Using VASP with r2SCAN, we vary the biaxial strain in the (0001) plane for AlBiO3 (R3c) until its density comes to 8.478 g/cm³, within 0.030 g/cm³. We can run the calculation at -2, -1, 0, +1 and +2 %, but not at any other setting.

The search begins at 0 %, which gives 8.559 g/cm³. The current result is too high, and stretching a crystal usually lowers its density. The search accordingly continues with +2 % and obtains 8.277 g/cm³.

A linear estimate from the last two runs puts the target near +0.6 %. We run at +1 %, the closest available setting, and obtain 8.417 g/cm³. Between the neighbouring settings 0 % and +1 %, the result passes 8.478 g/cm³, but neither setting lands within the tolerance. The best available is +1 %, which gives 8.417 g/cm³. Interpolating linearly between the two results gives an estimate of about +0.6 %.